**Finding the biaxial strain in the (001) plane that gives Cu2ZnSnSe4 (I-4) a chosen mean nearest-neighbour distance**

At which biaxial strain in the (001) plane does the mean nearest-neighbour distance of Cu2ZnSnSe4 (I-4) reach 2.4339 Å, to within 0.0007 Å? We answer this with r2SCAN calculations in GPAW. We can run the calculations at -2.25, -1.5, -0.75 and 0 %, and at no other settings.

At -0.75 %, the first result is 2.4389 Å. The value so far is too high. Since stretching a crystal usually moves its atoms apart, the next run uses -2.25 %, which gives 2.4295 Å.

A linear estimate from the last two runs puts the target near -1.55 %. We run at -1.5 %, the closest setting available, and get 2.4341 Å. That is within the tolerance, which ends the search after three runs.